Which of the crystals of space group P3m1 has the Fermi velocity we want?

Which of 16 crystals of space group P3m1 has a Fermi velocity of 4.5 ×10⁵ m/s, within 0.2 ×10⁵ m/s? Calculations with PBE in Elk, one candidate at a time, can find out. The atoms sit where a prior relaxation with PBEsol placed them.

Each candidate comes with a known mean atomic mass, shown in the following table.

| candidate | mean atomic mass (u) |
|---|---|
| TaNbSi | 100.6 |
| InAu | 155.9 |
| NbMoCN | 53.7 |
| NbMoN2 | 54.2 |
| InBSbAs | 80.6 |
| TaNbN | 96.0 |
| NiRhRu2 | 90.9 |
| VMoC | 53.0 |
| NbCrCN | 42.7 |
| AlNiRh | 62.9 |
| NbVN2 | 43.0 |
| MnMoH | 50.6 |
| ZnCuO2 | 40.2 |
| HfMoC | 95.5 |
| TiNbCN | 41.7 |
| SnSbCl | 92.0 |

Previous results offer a hint for crystals of space group P3m1: where the mean atomic mass is higher, the Fermi velocity is mostly higher too.

Starting with NbVN2, the calculation gives 2.7 ×10⁵ m/s. Below the target, then. Next in line is InBSbAs, chosen for its higher mean atomic mass of 80.6 u, and it gives 7.5 ×10⁵ m/s. Going by a straight line through the last two results, the target should sit at a mean atomic mass of about 57.1 u. Next comes NbMoN2 (54.2 u), giving 3.2 ×10⁵ m/s. A linear estimate aims at a mean atomic mass of about 62.2 u, and AlNiRh, at 62.9 u, is the nearest candidate remaining. It gives 4.5 ×10⁵ m/s. That matches the target of 4.5 ×10⁵ m/s, so this crystal is the one sought.